My goal was a density of states near the Fermi level of 0.32 states/eV per atom for NiPdSi (P-62m), within 0.01 states/eV per atom, by adjusting the thickness of a film with (10-10) faces. I did the calculations in the unnamed code at the r2SCAN level. The atomic positions and cells were taken from a prior PBE relaxation. Runs are possible only at 5.3, 10.7, 16 and 21.3 Å.

Starting at 21.3 Å, I got a value of 0.27 states/eV per atom. The value from my first run was too low, and that run had used the last setting available in that direction. That left one side only, so I tried 16 Å and got 0.28 states/eV per atom. I was heading the right way but hadn't reached the target, so I tried 5.3 Å next. The result was 0.38 states/eV per atom. Since the runs at 5.3 Å and 16 Å bracket the target, I went to 10.7 Å in between and got 0.32 states/eV per atom. This meets the target of 0.32 states/eV per atom within the tolerance, and I ended the search after four runs.